## Finding the strain along [0001] under uniaxial stress that gives Ga3InTe2Se2 (P3m1) a chosen transverse strain

For Ga3InTe2Se2 (P3m1), the strain along [0001] under uniaxial stress is to be found at which the transverse strain comes to 0.157 % ± 0.030 %. Each setting is calculated with PBE+D3(BJ) in GPAW. We can perform runs at -2, -1, +1 and +2 %, but at no other settings.

Run 1 is made at +1 %. It gives −0.154 %. Because a crystal that is stretched in one direction usually shrinks across it, a result that is too low tells us which side to search next. The protocol takes −2 % and obtains 0.328 %. From the last two results a linear estimate of −0.9 % follows. The nearest available setting to this is −1 %, which gives 0.160 %. This value satisfies the tolerance, so the protocol stops at this point.

All runs of this procedure are summarised in the following table, in chronological order.

\begin{tabular}{lr}
\hline
strain (\%) & transverse strain (\%) \\
\hline
1 & -0.154 \\
-2 & 0.328 \\
-1 & 0.160 \\
\hline
\end{tabular}